## Crystals of space group R-3m: finding a crystal by its formation energy

We have 11 crystals of space group R-3m. We want one whose formation energy is -1.1908 eV/atom, give or take 0.0600 eV/atom. Candidates are calculated one by one with PBEsol in the unnamed plane-wave code. The table below gives the known mean atomic mass of each candidate.

```
candidate,mean atomic mass (u)
ZnCdO2,52.45
AlCoAg2,75.41
Nb2Fe3Mo,74.88
Ag5Br2N,89.15
Zr5Al2C3,54.61
HfCo3,88.82
ZnSnSe2,85.51
Zr2V3N5,40.53
AgAsSe2,85.18
GeSnO2,55.83
Co3Ag3Sn2,92.23
```

We use a rule from earlier results for crystals of space group R-3m. A higher mean atomic mass usually comes with a higher formation energy. This guides the choice.

Our first choice is Co3Ag3Sn2. The calculation gives 0.1821 eV/atom.

The result is above the target. We move to ZnCdO2, with a lower mean atomic mass of 52.45 u. Its result is -1.1776 eV/atom.

The search ends here. This crystal is the one.